# Finding the biaxial strain in the (010) plane that gives Ta2O5 (C2/c) the wanted minimum direct gap

Using HSE06@PBE in GPAW 26.7.0, I searched for the biaxial strain in the (010) plane at which the minimum direct gap of Ta2O5 (C2/c) equals 5.153 eV, within a tolerance of 0.010 eV. Before these calculations, the structures were relaxed with r2SCAN. The calculations can only be carried out at 0, +0.75, +1.5 and +2.25 %, so the answer is limited to these settings.

The starting point was 0 %, where the result was 5.239 eV. With the extreme setting of the first run giving too high a result, every remaining candidate lay on a single side of it. Of these, +1.5 % was tried next, and the calculation returned 5.080 eV.

A linear estimate from the last two runs places the target at about +0.81 %. I ran the nearest available setting, +0.75 %, and obtained 5.158 eV. With this result the target is met within the tolerance, after three runs.